The aim is to find the pressure at which the volume per atom of InAlSb2 (P-4m2) equals 30.6 Å³ to within 0.2 Å³. Calculations were performed with MACE-MPA-0+D3(BJ) in MACE. Within this data set, the setting takes the values 0, 2, 4 and 8 GPa only.

A first run was made at 0 GPa. It gives 31.6 Å³. The value obtained so far is too high, and pressure lowers the volume per atom. The search therefore moved to 4 GPa, where the result is 29.6 Å³. From a straight line through the previous two runs, the target is expected at about 2.0 GPa. The next run was therefore made at 2 GPa and gives 30.5 Å³. The result agrees with the target of 30.6 Å³ within the tolerance, so no further runs were made.